## Choosing the share of Ga replaced by Al for GaN (zinc blende) to reach a set mean nearest-neighbour distance

The target is a mean nearest-neighbour distance of 1.8944 Å for GaN (zinc blende), to within 0.0030 Å. Runs with LDA in ABINIT at different values of the share of Ga replaced by Al are used to locate it. Only the settings 0, 25, 50, 75 and 100 % were available for the runs.

We begin at 0 %, which yields 1.9283 Å. The starting setting was at one end of the range, and the value it produced is too high. This leaves only settings on one side to try. We therefore continue with 50 %, which yields 1.8896 Å. Since the results at 0 % and 50 % bracket the target, we try 25 %, which lies in between, and obtain 1.8962 Å. This lies within the tolerance, which completes the search. If the runs are interpolated, 1.8944 Å itself corresponds to roughly 31.8 %.